# Finding the biaxial strain in the (100) plane that gives Mg3HgO4 (Cmmm) a chosen maximum zone-centre phonon frequency without LO shift

The question here is at which biaxial strain in the (100) plane the maximum zone-centre phonon frequency without LO shift of Mg3HgO4 (Cmmm) reaches 572.1 cm⁻¹, within 1.0 cm⁻¹. We answer it with PBE calculations in VASP. Keep in mind that runs are possible only at -2.25, -1.5, -0.75 and 0 %, and at no other setting.

First we try 0 %. The result is 545.5 cm⁻¹. Starting at the edge of the available settings gave a value below what we want. Nothing lies past that edge, so the search can only continue inward, with -0.75 %. That run gives 554.7 cm⁻¹. From the last two runs, a linear estimate says about -2.17 %. We go to -2.25 %, as close as we can get, and the result is 571.7 cm⁻¹. Close enough, so no further runs are needed.